The search covers 8 crystals of four elements. The goal is an effective hole mass within 0.02 mₑ of 0.37 mₑ, computed with MS-B86bl in VASP for one candidate after another. The table lists the band gap of each candidate, taken from earlier calculations.

| candidate | band gap (eV) |
|---|---|
| YInCO (P6_3mc) | 1.25 |
| Ga2Cu2Se3S (C2) | 0.43 |
| Ga2Cu2SeS3 (C2) | 0.80 |
| YScCO (P6_3mc) | 1.54 |
| GaCuSeS (Cc) | 0.62 |
| Ga2InAsP2 (I-4m2) | 0.92 |
| YAlCO (P6_3mc) | 1.60 |
| YGaCO (P6_3mc) | 1.82 |

The choice follows a trend from earlier results for crystals of four elements: where the band gap is larger, the effective hole mass is mostly larger as well. YGaCO is calculated first and gives 0.45 mₑ. To bring the value down, the next choice has a smaller band gap: YAlCO, with 1.60 eV, giving 0.61 mₑ. YAlCO goes against the rule of thumb, since its result lies further from the target. The band gap alone does not decide the outcome. Since the value exceeds the target, we pick YInCO, with a smaller band gap of 1.25 eV. Its result is 0.51 mₑ. Drawing a straight line through the last two points gives a band gap of about 0.76 eV for the target. Ga2Cu2SeS3, with 0.80 eV, is the nearest remaining candidate and gives 0.36 mₑ. This crystal is the match, and the search concludes.